**Searching crystals of space group P6_3/mmc that contain nitrogen for a crystal with the wanted density**

Which of 9 crystals of space group P6_3/mmc that contain nitrogen has a density of 7.47 g/cm³, to within 0.20 g/cm³? I answer it with r2SCAN+rVV10 in the unnamed code, one candidate after another.

Here is the known mean atomic mass of every candidate.

```
candidate,mean atomic mass (u)
V2InN,57.68
Ti2InN,56.14
MgSc2N,32.06
BN,12.41
MgCN2,16.08
Cr2AlN,36.25
Hf2InN,121.45
V2AlN,35.72
Zr2InN,77.82
```

Among crystals of space group P6_3/mmc that contain nitrogen, a higher mean atomic mass mostly goes with a higher density, according to earlier results. That guides which candidate I try.

First comes Ti2InN. Its density is 6.57 g/cm³. That is too low, so I take a crystal with a higher mean atomic mass next: V2InN, whose mean atomic mass is 57.68 u. It gives 7.42 g/cm³. This lies within the tolerance, so the search ends with this crystal after two runs.